Runs with HSE06@PBE in GPAW determine at which pressure the band gap of MgCd2S3 (P6_3mc) equals 2.62 eV, within 0.01 eV. A relaxation with r2SCAN precedes these calculations and supplies the crystal structures. For this question, the workflow performs runs at 0, 1.5, 3, 4.5 and 6 GPa and at no intermediate setting.

The first run, at 0 GPa, gives 2.57 eV.
The opening run at the extreme setting falls short of the target. This leaves settings on one side only, and 3 GPa comes next, with a result of 2.70 eV.
The last two runs, joined by a straight line, point to roughly 1.2 GPa. At 1.5 GPa, the nearest available setting, the result is 2.64 eV.
The search ends without a match. 0 GPa and 1.5 GPa are adjacent settings whose results enclose the target of 2.62 eV, but neither lies within the tolerance. The best result comes from 1.5 GPa, which gives 2.64 eV. Interpolating linearly, the target corresponds to about 1.1 GPa.